The study searches 12 crystals of four elements for one with a formation energy of −1.10 eV/atom, within 0.09 eV/atom. We compute the formation energy for one candidate after another, using PBE in CP2K 2026.2. Previous calculations supply the volume per atom for each candidate, listed here.

| candidate | structure | volume per atom (Å³) |
|---|---|---|
| BaSrZr2O6 | P4/mmm | 15.012 |
| Sr2TiIrO6 | P4/mbm | 12.411 |
| NbSiGeC | P3m1 | 16.722 |
| Ni3PtSi2Sn2 | Pm | 15.668 |
| YSc4In3N8 | Pm | 12.571 |
| CuAgH2O2 | P-4m2 | 10.504 |
| In4Sb2AsP | P222_1 | 32.384 |
| HfCo3Ir3As4 | Amm2 | 14.559 |
| AlGa2As2N | I-4m2 | 19.248 |
| MgTiAl2N4 | P-6m2 | 11.115 |
| Zn6SiGeO2 | Imm2 | 15.606 |
| ScTaZnRe | F-43m | 16.840 |

The choice follows a trend in earlier results for crystals of four elements: a larger volume per atom usually comes with a higher formation energy.

1. The first candidate is Sr2TiIrO6, and its formation energy comes out as −2.40 eV/atom.
2. Too low. The next candidate, AlGa2As2N, has a larger volume per atom (19.248 Å³) and yields −0.17 eV/atom.
3. A linear estimate from the last two results suggests a volume per atom of about 16.397 Å³. Among those left, NbSiGeC is nearest, at 16.722 Å³. Its result is 0.16 eV/atom.
4. With NbSiGeC, the value moves away from the target despite the rule of thumb. The volume per atom is thus not the only factor, and we go on. Since the value lies above the target, we choose a smaller volume per atom and calculate YSc4In3N8 (12.571 Å³), which gives −1.06 eV/atom.

It is the crystal the search is after, so no further candidate is checked.